The aim was to find the pressure that brings the maximum zone-centre phonon frequency without LO shift of TiAlMoC (P-3m1) to 670 cm⁻¹, within 2 cm⁻¹. I calculated it with PBEsol in the unnamed plane-wave code. My runs can be set up at 0, 2, 4 and 6 GPa and nowhere else.

At 6 GPa, the first run gives 688 cm⁻¹. The first run was at an extreme setting and gave a value that was too high. Only settings on one side of it remain, so I continued with 2 GPa, which gives 673 cm⁻¹. The last step went the right way but not far enough, so I ran 0 GPa, further on. It gives 665 cm⁻¹. The search ends here without a match. 0 GPa and 2 GPa are neighbours among the available settings, and 670 cm⁻¹ lies between their results. Neither result is within the tolerance. Of the two, 2 GPa comes closest with 673 cm⁻¹. A linear interpolation places the target at about 1.2 GPa.